Adjustment of biaxial strain in the (001) plane for a prescribed mean nearest-neighbour distance of ZnCu2SnSe3S (Cm)

For ZnCu2SnSe3S (Cm), the biaxial strain in the (001) plane is to be found at which the mean nearest-neighbour distance equals 2.4015 Å to within 0.0009 Å. The question is answered by calculations with PET-OMat-S, using UPET 0.3.1. No settings other than 0, +1, +2 and +3 % were considered in the calculations.

First, a run at 0 % is performed, giving 2.3828 Å.

The next run used +2 %, which gave 2.3951 Å. This setting was chosen on the side indicated by physics, since stretching a crystal usually moves its atoms apart and the preceding value was too low.

A straight line through the last two runs reaches the target at about +3.0 %. The nearest available setting is +3 %, which gives 2.4013 Å.

This value lies within the tolerance, so the search was concluded after three runs.